In-plane stress of YAlN2 (P3m1) as a function of biaxial strain in the (0001) plane

For YAlN2 (P3m1), the in-plane stress is to be brought to 3.2 GPa, within 0.4 GPa, by choice of biaxial strain in the (0001) plane. Each run is a calculation with PET-OMat-S in UPET. Admissible settings: -2, -1, +1 and +2 %. No intermediate values can be computed.

Starting at −1 % gives −1.8 GPa. The value so far is too low. Since more stretching needs more tensile stress, the next run uses +2 %. It gives 3.2 GPa. This meets the target 3.2 GPa within the tolerance. The search ends, having taken two runs.